Search over pressure for a specified minimum direct gap of Zn2SeS (R3m)

The aim is to find the pressure that brings the minimum direct gap of Zn2SeS (R3m) to 1.652 eV, within a tolerance of 0.010 eV. The calculations are carried out with PBE in SIESTA. Only the settings 0, 1, 2 and 3 GPa were available for the calculations.

The first run, at 0 GPa, gave 1.502 eV. Because the first run was made at the extreme setting and its result was too low, the search can proceed in one direction only. The run at 1 GPa followed and gave 1.557 eV. The last two results, joined by a straight line, indicate roughly 2.7 GPa. At 3 GPa, the closest setting, the result was 1.674 eV. Since the results at 1 GPa and 3 GPa bracket the target, 2 GPa was chosen next. The result was 1.623 eV. The target of 1.652 eV is bracketed by the results for 2 GPa and 3 GPa, which are neighbours among the available settings. Both miss the tolerance, so no setting is accepted. The result for 3 GPa is the closest, at 1.674 eV. By linear interpolation the target would be reached at about 2.6 GPa.